The minimum direct gap of crystals of space group P6_3mc: locating a target value

Among 9 crystals of space group P6_3mc, one is to be found whose minimum direct gap equals 0.966 eV within a tolerance of 0.200 eV. The candidates are calculated one after another, with r2SCAN in the unnamed code.

The mean nearest-neighbour distance of each candidate is known from earlier calculations and is listed in the table below.

| candidate | mean nearest-neighbour distance (Å) |
|---|---|
| SrSnS3 | 2.633 |
| SrPbO3 | 2.229 |
| Zn2CdTe3 | 2.680 |
| HfGeO4 | 1.765 |
| La4CdS6O | 2.591 |
| Zn2CdSe3 | 2.484 |
| HfSiO4 | 1.671 |
| Al2BN3 | 1.718 |
| CdHClO | 1.730 |

Earlier results for crystals of space group P6_3mc show that those with a larger mean nearest-neighbour distance mostly have a smaller minimum direct gap. This is used to guide the choice of the next candidate.

The search is begun with HfSiO4, for which 5.360 eV is obtained. As the result is too high, SrSnS3 is taken next, its mean nearest-neighbour distance of 2.633 Å being larger. The calculation gives 0.583 eV. A straight-line estimate gives a mean nearest-neighbour distance of approximately 2.556 Å for the target. Of the candidates left, La4CdS6O lies nearest, at 2.591 Å, and a value of 2.829 eV is found. On the basis of the results obtained and the rule used to guide the search, the required crystal is expected to have a mean nearest-neighbour distance between 2.591 Å and 2.633 Å. None of the candidates not yet calculated falls within this interval. The closest value found is that of SrSnS3, 0.583 eV, and the search is therefore ended after three runs.